## Finding the biaxial strain in the (110) plane that gives Ni6SbTe2 (I4mm) the wanted mean nearest-neighbour distance

Here we search for the biaxial strain in the (110) plane that gives Ni6SbTe2 (I4mm) a mean nearest-neighbour distance of 2.5493 Å, within 0.0010 Å. Each run is a calculation with PET-MAD-S 1.6 in UPET. For this question, the runs are limited to -1, 0, +1 and +2 %. Other settings cannot be computed here.

For a start, we try -1 %, which gives 2.5277 Å. So far the value is too low. Here some physics helps: stretching a crystal usually moves its atoms apart. Following that, we try 0 % and get 2.5344 Å. A straight line through the last two runs reaches the target at about +2.2 %. The nearest setting available is +2 %, and it gives 2.5497 Å. We have hit the target of 2.5493 Å closely enough, so no more runs are needed. In total the search took three runs.